### Elastic constant C12 among crystals that contain lithium

The task is to find, among 14 crystals that contain lithium, one with an elastic constant C12 of 17 GPa, within 3 GPa. Candidates are calculated one by one with PBE in the unnamed plane-wave code. The table lists the mean nearest-neighbour distance of each candidate. The values come from earlier calculations.

| candidate | structure | mean nearest-neighbour distance (Å) |
|---|---|---|
| LiAg3O2 | R-3m | 1.9428 |
| Li2TaAsO6 | R3 | 1.8959 |
| LiAg | CsCl type | 2.7521 |
| Li2TaSbO6 | R3 | 1.9810 |
| Na4LiF5 | I4/mmm | 2.2131 |
| LiHgC12 | P6/mmm | 1.7047 |
| Li2MgSb | P4/mmm | 3.0177 |
| LiTi2BiO6 | P4/mmm | 2.0874 |
| LiNi3C | Pm-3m | 2.0328 |
| Li3AgBrCl3 | I4mm | 2.5171 |
| Li2Mn3CdO8 | R-3m | 1.9197 |
| Li2NbSbO6 | R-3 | 1.9861 |
| CsLiCrO4 | F-43m | 1.9439 |
| LiY6Sc | P-6m2 | 3.4378 |

Earlier results for crystals that contain lithium show a trend. Those with a larger mean nearest-neighbour distance mostly have a lower elastic constant C12. This guides the choice.

The first candidate is LiHgC12. Its elastic constant C12 comes out at 94 GPa. Since the result is too high, the next candidate has a larger mean nearest-neighbour distance. This is Li2MgSb, with 3.0177 Å. Its result: 15 GPa. The result is within the tolerance. The search ends with this crystal.